Among 9 crystals that contain mercury, we seek one whose Debye temperature is 151.65 K, to within 10.00 K. Each candidate is calculated in turn with MACE-MPA-0, using MACE. Earlier work has established the volume per atom of all candidates. The values are as follows.

```
candidate      structure  volume per atom (Å³)
Cd4HgTe5            Imm2                 36.86
Mg8Hg4TeSe4S7       P3m1                 26.62
Zn3CdHg2Se6           Cm                 27.06
Zn2HgSeS2           P3m1                 23.39
Li4HgRh2Pb           R3m                 16.30
HgO               P3_121                 18.07
Mn6ZnHgCN           P4mm                 12.12
MgZnHg2Se4          Pmm2                 28.12
Mn6ZnHgCN         P4/mmm                 12.13
```

Among crystals that contain mercury, a larger volume per atom has mostly gone together with a lower Debye temperature in earlier results. We use this tendency to choose among the candidates.

For Mn6ZnHgCN (P4/mmm), the first candidate, the Debye temperature is found to be 427.85 K. This is too high, so a crystal with a larger volume per atom is taken next: Cd4HgTe5, with a volume per atom of 36.86 Å³. It gives 146.28 K. The result matches the target of 151.65 K within the tolerance, so this is the crystal we were looking for.